## Which value of the biaxial strain in the (001) plane gives SiO2 (rutile) the wanted volume per atom

This section finds the biaxial strain in the (001) plane that gives SiO2 (rutile) a volume per atom of 8.21 Å³, within 0.02 Å³. All runs used MACE-MPA-0 as implemented in MACE. Only -1.5, -0.75, 0, +0.75 and +1.5 % are available as settings for the runs.

The first run, at 0 %, gives 8.12 Å³. It is known that stretching a crystal usually gives it more volume. The result so far was too low, so the next setting was +0.75 %. This gave 8.21 Å³. This is within the tolerance, and the search ends.